Minimum direct gap among crystals that contain nitrogen

We search 9 crystals that contain nitrogen for a minimum direct gap of 2.03 eV, within 0.10 eV. The calculations use GLLB-SC in GPAW 26.7.0. One candidate is done at a time. The atomic positions and cells were relaxed with r2SCAN before this step. Candidates and their known mean atomic mass:

| candidate | mean atomic mass (u) |
|---|---|
| ScAlN2 (R3m) | 25 |
| SiGe2Sn3N8 (Pm) | 46 |
| CuSi2N3 (Cmc2_1) | 27 |
| Ca2NF (P-3m1) | 28 |
| SrTe2C2N2 (C2/c) | 56 |
| ZrPN3 (Amm2) | 33 |
| HfGe5N8 (R-3m) | 47 |
| SiGe5N8 (F-43m) | 36 |
| Si2GeSn3N8 (Pm) | 43 |

Earlier results for crystals that contain nitrogen show a trend. Those with a higher mean atomic mass mostly have a smaller minimum direct gap. This guides the choice.

The first candidate is SiGe2Sn3N8. Its minimum direct gap comes out at 2.38 eV.

Too high. Next comes a crystal with a higher mean atomic mass, HfGe5N8 (47 u). Result: 2.00 eV.

This crystal matches the target 2.03 eV. The search stops after two runs.